## Search of single layers that contain sulfur for a given effective electron mass

Among 10 single layers that contain sulfur, one with an effective electron mass of 0.378 mₑ, within 0.010 mₑ, is sought. Candidates are calculated one at a time with LDA in GPAW 26.7.0. Before these calculations, each structure was relaxed with r2SCAN. Values of band gap for the candidates, taken from earlier calculations:

| candidate | band gap (eV) |
|---|---|
| WMoS4 | 1.7 |
| Mo2TeSe2S | 1.3 |
| In3Se2S | 1.4 |
| Mo4Te3Se4S | 1.2 |
| Al8Te4SeS3 | 1.3 |
| VReS4 | 1.0 |
| Ga2In2SeS3 | 1.7 |
| Mo4TeSe4S3 | 1.4 |
| Al3GaIn4Se2S6 | 1.9 |
| Al8Te4Se3S | 1.6 |

The choice is guided by earlier results for single layers that contain sulfur: where the band gap is larger, the effective electron mass is mostly smaller.

Starting with Mo4TeSe4S3 gives 0.528 mₑ.

To bring the value down, WMoS4 with a larger band gap (1.7 eV) is calculated next: 0.374 mₑ.

With the result inside the tolerance of the target, this crystal is the one sought. The search took two runs.